**Target density for CdCu2SnO4 (P-3m1): a scan over biaxial strain in the (11-20) plane**

This search looks for the biaxial strain in the (11-20) plane that brings the density of CdCu2SnO4 (P-3m1) to 5.95 g/cm³. A deviation of up to 0.01 g/cm³ is accepted. All runs use r2SCAN in VASP 6.6.1. The set of possible settings was limited to -0.8, 0, +0.8 and +1.6 %.

The first run, at 0 %, gives 6.03 g/cm³.

The value obtained so far is too high. Since stretching a crystal usually lowers its density, the search moves to +0.8 %. This run gives 5.99 g/cm³.

The last two runs suggest, on a straight line, a setting of about +1.60 %. The closest available choice is +1.6 %, which gives 5.95 g/cm³.

This value meets the target of 5.95 g/cm³ within the tolerance. The search is complete.